### Adjusting pressure to set the minimum optical phonon frequency of GaInSbP (P3m1)

Calculations with PET-OMAD-S+D3(BJ) in UPET were used to find the pressure at which the minimum optical phonon frequency of GaInSbP (P3m1) came to 37 cm⁻¹, to within 1 cm⁻¹. Runs were available for 0, 1.5, 3 and 6 GPa, and only for these.

Starting at 0 GPa, the calculation returned 40 cm⁻¹. Next came 3 GPa, which gave 34 cm⁻¹. It was chosen because the first run, made at an extreme setting, had given a value that was too high, leaving settings on one side only. Taking a straight line through the previous two runs, the target lay at about 1.5 GPa. 1.5 GPa was the nearest setting available and gave 37 cm⁻¹. This lay close enough to 37 cm⁻¹, and the search was ended after three runs.

The following table records every run in the order it was made.

| pressure (GPa) | min. optical phonon at Γ (cm⁻¹) |
|---|---|
| 0 | 40 |
| 3 | 34 |
| 1.5 | 37 |